One at a time, 9 crystals that contain indium are calculated with PBEsol+D3(BJ) in GPAW until one reaches a minimum direct gap of 1.541 eV, within 0.070 eV. All calculations use structures previously relaxed with PBEsol.

The candidates and their known mean atomic masses:

```
candidate         mean atomic mass (u)
Al2InAs3 (P3m1)                   65.6
AlGaInN3 (Imm2)                   42.3
Sr2InPO6 (Fm-3m)                  41.7
Ga2In4As3P3 (Cm)                  76.4
In3AsP2 (P3m1)                    80.2
Al2GaInO6 (Cm)                    33.5
Na5InS4 (P2_1/m)                  35.8
KInSe2 (R-3m)                     78.0
Al2InP3 (P3m1)                    43.6
```

Within crystals that contain indium, earlier results indicate that the minimum direct gap is mostly smaller where the mean atomic mass is higher. This guides which candidate comes next.

1. The first run, on AlGaInN3, yields 1.187 eV.
2. The value falls short of the target, which points to a lower mean atomic mass. Al2GaInO6, with 33.5 u, gives 2.799 eV.
3. The last two results, joined by a straight line, place the target at a mean atomic mass of about 40.4 u. Sr2InPO6, at 41.7 u, is nearest and gives 1.443 eV.
4. A lower mean atomic mass should raise the result, so Na5InS4 (35.8 u) follows and gives 1.973 eV.

The search ends without a match. The results so far and the rule that guided the search indicate that the wanted crystal should have a mean atomic mass between 35.8 u and 41.7 u, but no untried candidate falls in that range. The closest result was that of Sr2InPO6, at 1.443 eV.